TaWSe2S2 (single layer): determination of the biaxial strain in its plane that yields a target mean nearest-neighbour distance

It is to be determined at which biaxial strain in its plane the mean nearest-neighbour distance of TaWSe2S2 (single layer) reaches 2.459 Å, within 0.001 Å. This is answered by calculations with PBEsol in GPAW 26.7.0. Runs are restricted to the settings 0, +0.5, +1 and +1.5 %.

A first calculation at 0 % yields 2.456 Å. So far the result is too low. It is known that stretching a crystal usually moves its atoms apart. The search is therefore moved to +1 %, and 2.462 Å is obtained. A linear estimate places the target at about +0.50 %. Since +0.5 % is the nearest setting available, the next run is made there, with a result of 2.459 Å. The search therefore ends, the target of 2.459 Å having been reached within the tolerance after three runs.